We search 10 crystals of space group P3m1 that contain selenium for a density of 9.644 g/cm³, within 0.200 g/cm³, calculating one candidate after another with PBE+D3(BJ) in VASP. The mean atomic mass of each candidate is already known and listed here.

```
candidate     mean atomic mass (u)
Ga8SeS7                      53.82
TiWTe2Se2                   107.47
Hf2Te2SeS                   120.54
W2Te3Se                     138.24
Fe3Se2S                      59.59
Ta3Bi3Te4Se2                153.18
TaWTe3Se                    137.76
Sn2TeSeS2                    84.69
TiNbSeS3                     52.65
HfTiSeS3                     66.92
```

Among crystals of space group P3m1 that contain selenium, a higher mean atomic mass has mostly gone with a higher density in earlier results. That guides which candidate we try. We start with HfTiSeS3: 5.321 g/cm³. That is too low, so the next pick has a higher mean atomic mass: W2Te3Se, at 138.24 u. It gives 9.945 g/cm³. The linear estimate from the last two results is a mean atomic mass of about 133.60 u. Of those left, TaWTe3Se is nearest at 137.76 u: 9.602 g/cm³. This is the crystal we were after, found after three runs.